# Pressure required for a given density in W2MoS9 (Cmmm)

Calculations (PBE, SIESTA 5.4.2) are used to find at which pressure the density of W2MoS9 (Cmmm) equals 3.86 g/cm³, to within 0.01 g/cm³. No settings other than 0, 1, 2, 3 and 4 GPa can be run.

The search begins at 3 GPa, which gives 3.84 g/cm³. Result so far: too low. It is known that pressure raises the density. Accordingly, 4 GPa was run next and gave 3.89 g/cm³. No available setting reaches 3.86 g/cm³ within the tolerance. The target falls between the results at 3 GPa and 4 GPa, two neighbouring settings. Of these, 3 GPa is closer, with 3.84 g/cm³. A linear estimate between the two results places the target at about 3.4 GPa.